Selecting from crystals that contain magnesium by Debye temperature

Which of 13 crystals that contain magnesium has a Debye temperature of 651.2 K, within 20.0 K? The search answers this by calculating one candidate at a time with SevenNet-l3i5 in SevenNet.

Each candidate appears below with its known mean atomic mass.

| candidate | structure | mean atomic mass (u) |
|---|---|---|
| Mg4Sb2O | I4/mmm | 51 |
| Mg14AgSb | P-6m2 | 36 |
| MgIn2GeO6 | R3 | 42 |
| Mg2SiGeO6 | Cm | 25 |
| MgSc4ZnO8 | F-43m | 28 |
| MgZnCdCuO4 | Pm | 41 |
| MgAl4CuO8 | F-43m | 23 |
| Mg2Hg3S5 | Imm2 | 81 |
| Mg3ZnSi4N8 | R-3m | 23 |
| Mg2SiGeO6 | Cc | 25 |
| Mg14SiPb | Amm2 | 36 |
| MgZn2Cd2HgO6 | Cm | 56 |
| MgZnRh4O8 | F-43m | 45 |

The choice of candidates is guided by earlier results. For crystals that contain magnesium, those with a higher mean atomic mass mostly have a lower Debye temperature.

A first calculation for MgIn2GeO6 yields a Debye temperature of 505.4 K. This result is too low. A crystal with a lower mean atomic mass is therefore next. This is MgSc4ZnO8, with a mean atomic mass of 28 u. It gives 604.6 K. The result is too low. So the search turns to a lower mean atomic mass. The choice is Mg2SiGeO6 (Cm), at 25 u. Its result is 639.9 K. This value is close enough to the target. No further crystal is checked.